# Locating the thickness of a film with (11-20) faces that yields a desired minimum direct gap for ZnGeN2 (R3m)

Using Quantum ESPRESSO 7.5 with PBEsol, we search for the thickness of a film with (11-20) faces that brings the minimum direct gap of ZnGeN2 (R3m) to 0.321 eV within 0.020 eV. Only the settings 4.8, 6.4, 8 and 9.5 Å are admissible for the calculations.

The first run, at 8 Å, gives 0.409 eV. The value is too high. To learn which way to move, a second run at 9.5 Å is made, giving 0.308 eV. This value falls inside the tolerance, which concludes the search.